# BaS (rock salt): the lattice parameter a as a function of the pressure

At which pressure does the lattice parameter a of BaS (rock salt) reach 6.33 Å, within 0.01 Å? Calculations with revTPSS in VASP are used to find out. The accessible settings are limited to 0, 1.5, 3 and 6 GPa.

At 1.5 GPa, the starting point, the result is 6.35 Å. The value so far is too high. Since pressure usually shortens the lattice parameters, the next setting is 3 GPa. It gives 6.29 Å. No available setting reaches the target of 6.33 Å within the tolerance. It lies between the results for the neighbouring settings 1.5 GPa and 3 GPa. The closer of these is 1.5 GPa, which gives 6.35 Å. By linear interpolation, the target would be reached at about 2.0 GPa.